A target formation energy among crystals that contain niobium

There are 12 crystals that contain niobium to choose from. We want a formation energy of −1.7599 eV/atom, with a tolerance of 0.0700 eV/atom. UPET 0.3.1 computes one candidate at a time with PET-MAD-S 1.6. Each candidate's volume per atom was calculated before. The values are listed here.

| candidate | structure | volume per atom (Å³) |
|---|---|---|
| Ta2Nb2N5 | Cm | 11.2 |
| TaNb3 | Fm-3m | 18.2 |
| Zr2HfTi2NbN6 | Amm2 | 11.1 |
| TaNb3N4 | Pmm2 | 10.9 |
| Ti3NbN4 | P4/mmm | 9.9 |
| Zr3NbSi2Ge2 | Pm | 17.6 |
| TaNbC2 | R-3m | 11.2 |
| Nb3Al2WC2 | P3m1 | 14.2 |
| ZrNbMo2 | P2/m | 17.7 |
| NbTlGeC | R3m | 21.1 |
| TiNbW2Si4 | Pmm2 | 14.9 |
| Hf2TaNbV8 | R3m | 15.7 |

The choice rests on earlier results for crystals that contain niobium. There, a larger volume per atom mostly comes with a higher formation energy.

1. The search begins with Zr3NbSi2Ge2. It gives −0.8088 eV/atom.
2. The value is too high. We choose Nb3Al2WC2, whose volume per atom is smaller, at 14.2 Å³. It returns −0.4707 eV/atom.
3. Nb3Al2WC2 did not behave as expected. Its value moved away from the target. The volume per atom alone does not decide the result. We continue. Since the result is too high, the next candidate has a smaller volume per atom. This is Ti3NbN4, at 9.9 Å³, and it gives −1.7740 eV/atom.

That is the crystal we wanted. The search took three runs.